Calculations with r2SCAN in VASP 6.6.1 were run one candidate at a time to find which of 13 crystals of space group Pca2_1 gives a band gap of 3.6 eV within 0.2 eV. The table below records the volume per atom of each candidate, as obtained in earlier calculations.

```
candidate  volume per atom (Å³)
HfS2                      19.63
ZrSe2                     23.36
TiSe2                     20.48
AlBN2                      7.85
ZrO2                      11.41
PdPtTe4                   24.56
HfO2                      10.98
PdSnS                     19.62
ScAlN2                    11.90
PdPtSe4                   19.96
GaAlN2                    10.90
HfSe2                     22.77
WMoC                      12.47
```

For crystals of space group Pca2_1, earlier results indicated that the band gap was mostly smaller where the volume per atom was larger. The search made use of this.

1. The first candidate was PdSnS, with a band gap of 0.3 eV.
2. With the result too low, the search moved to a smaller volume per atom: GaAlN2 (10.90 Å³), which gave 3.6 eV.

This crystal satisfied the criterion, and the search was closed.